For CaZnO2 (P-4m2), the biaxial strain in the (001) plane is varied until the minimum optical phonon frequency comes to 165.81 cm⁻¹, within 0.30 cm⁻¹. The calculations use MACE-MPA-0+D3(BJ) in MACE 0.3.16. Only the settings -1.5, -0.75, 0, +0.75 and +1.5 % are available for runs.

A first calculation at -1.5 % yields 193.63 cm⁻¹. The value from the first run, taken at a range limit, exceeds the target. The search continues on the one open side with -0.75 %, which gives 185.45 cm⁻¹. A straight line through the last two runs reaches the target at about +1.05 %. The nearest available setting is +0.75 %, which gives 166.01 cm⁻¹. That meets the target of 165.81 cm⁻¹. Search complete.